Finding the thickness of a film with (11-20) faces that gives NbSiC2 (P3m1) a target mean nearest-neighbour distance

This page tracks a search for the thickness of a film with (11-20) faces that brings the mean nearest-neighbour distance of NbSiC2 (P3m1) to 1.892 Å within 0.001 Å, with each run done in Quantum ESPRESSO at the PBE level. Runs are only possible at the following settings: 4.8, 6.4, 8 and 9.7 Å.

The first run, at 6.4 Å, gives 1.898 Å. Since the value is too high and one point alone gives no direction, we try 4.8 Å next, which yields 1.892 Å. This meets the tolerance, and the search is finished.